This search uses rev-vdW-DF2 in VASP to find out at which biaxial strain in the (0001) plane the volume per atom of GeSb2S4 (R3m) comes to 23.22 Å³, within 0.02 Å³. The available settings are limited to -2.4, -1.6, -0.8 and 0 %.

First up is -2.4 %, giving 22.75 Å³. The value so far is too low. Since stretching a crystal usually gives it more volume, the next run uses -0.8 %, which gives 23.07 Å³. Drawing a straight line through the last two results puts the target near -0.05 %. We run the nearest available setting, 0 %, and get 23.22 Å³. This is close enough to 23.22 Å³, and the search ends.